**Finding the share of Y replaced by Bi that gives YCuO2 (R-3m) a chosen density**

For YCuO2 (R-3m), we search for the share of Y replaced by Bi that brings the density to 5.86 g/cm³, accepting any result within 0.10 g/cm³. All runs use HSE06 in VASP 6.6.1. Runs are available at 0, 33.3, 66.7 and 100 % and at no other settings.

At 66.7 %, the starting point, the calculation yields 6.66 g/cm³. The result is higher than wanted. Which way to move is not yet known from one run, so the next calculation is at 100 %. It gives 7.35 g/cm³. At 33.3 %, the available setting closest to the linear estimate of 28 % from the last two runs, the result is 5.87 g/cm³. The result is close enough to the target of 5.86 g/cm³, and no further runs are needed.